### Screening crystals that contain magnesium for a particular volume per atom

Among 11 crystals that contain magnesium, the search is for a crystal with a volume per atom of 25.460 Å³, allowing 0.900 Å³. Each candidate's volume per atom is computed in turn with TM in VASP. The mean atomic mass is already known for each candidate and is listed in the following table.

| candidate | structure | mean atomic mass (u) |
|---|---|---|
| MgS | zinc blende | 28 |
| MgTe | rock salt | 76 |
| MgZrN2 | R-3m | 36 |
| MgSiO3 | Cmcm | 20 |
| MgTe | NiAs type | 76 |
| CaMg3Se4 | Cm | 54 |
| MgTiN2 | R-3m | 25 |
| MgTe | zinc blende | 76 |
| MgHfN2 | R-3m | 58 |
| Mg3HgTe4 | P-43m | 98 |
| MgWO4 | P2/c | 45 |

The choice of candidates is guided by a trend seen in earlier results for crystals that contain magnesium, in which a higher mean atomic mass is mostly accompanied by a larger volume per atom.

The search starts with Mg3HgTe4, which gives 33.497 Å³.

Too high, then. Moving to a lower mean atomic mass leads to MgTe (rock salt) (76 u), for which the calculation returns 25.585 Å³.

This is the crystal the search was meant to find, and it took two runs to reach it.